Which of 13 crystals of space group Pnma has a maximum atomic spin moment of 4.06 μB, within 0.20 μB? We calculate the maximum atomic spin moment with PBE+U in VASP, one candidate at a time. The table below collects the volume per atom of the candidates, taken from earlier calculations.

```
candidate  volume per atom (Å³)
VWO5                      16.76
CrCoGeO4                  11.98
GdGaRh                    19.65
BaFeSiO4                  15.09
RbFeAg2O3                 16.27
GdHgPt                    22.62
VCoGeO4                   11.84
EuPdSb                    24.68
VCoAgO4                   12.41
Eu2ReB2                   21.66
ZnFeGeO4                  11.89
GdCoGe                    17.98
GdGaPt                    20.28
```

Earlier results for crystals of space group Pnma show that those with a larger volume per atom mostly have a larger maximum atomic spin moment. We use this to guide the choice of the next candidate.

1. The first candidate is GdGaRh, with a maximum atomic spin moment of 6.92 μB.
2. Too high. The next choice is VCoAgO4, with a smaller volume per atom of 12.41 Å³, and it yields 2.72 μB.
3. The linear estimate from the last two results is a volume per atom of about 14.72 Å³. The closest remaining candidate is BaFeSiO4, with 15.09 Å³, and it yields 3.74 μB.
4. Drawing a straight line through the previous two points, the target should be near a volume per atom of 15.93 Å³. The nearest remaining candidate is RbFeAg2O3, at 16.27 Å³, which gives 4.13 μB.

After four runs, we have found a match: RbFeAg2O3, with 4.13 μB.